The aim is to find the thickness of a film with (11-20) faces that gives AlGaPN (R3m) a mean nearest-neighbour distance of 1.934 Å, to within 0.002 Å. Runs with PET-MAD-S 1.6 in UPET settle the question. Runs are available only at the following settings: 3.5, 5.2, 7 and 8.7 Å.

The first run, at 5.2 Å, gives 1.914 Å.

The value is below the target, and a single run cannot tell the direction. A second run at 7 Å gives 1.915 Å.

Going the same way a bit further, the run at 8.7 Å gives 1.933 Å.

This is close enough to 1.934 Å, so no further runs are needed.